Which of 14 crystals of space group Cmmm that contain gallium has a volume per atom of 17.5 Å³, within 0.5 Å³? To find out, the volume per atom was calculated for one candidate after another with r2SCAN in VASP. The following table lists the known mean atomic mass of each candidate.

```
candidate	mean atomic mass (u)
Ga3AlN4	36.52
GaIn3	103.55
LaGa2Ni	84.26
YScGa2N4	41.17
Ga4TeSeO4	54.95
ZrGa2	76.89
VGaO4	30.78
GaIn	92.27
YSc2GaN4	38.07
Ga7InN8	44.68
Ta3Ga	153.14
Ti4Al3Ga	42.77
Mn3GaCo4	58.78
ScGa2InN4	44.41
```

The choice of candidates was guided by earlier results for crystals of space group Cmmm that contain gallium, in which a higher mean atomic mass is mostly accompanied by a larger volume per atom. First, Ga3AlN4 was calculated, and the result is 9.1 Å³. The result falls short of the target, so GaIn was chosen for its higher mean atomic mass (92.27 u). It gives 22.2 Å³. Based on a straight line through the last two results, the mean atomic mass needed is about 72.27 u. The closest remaining candidate is ZrGa2 (76.89 u), giving 17.7 Å³. The result is within the tolerance of the target, which means this is the crystal being looked for. The search took three runs.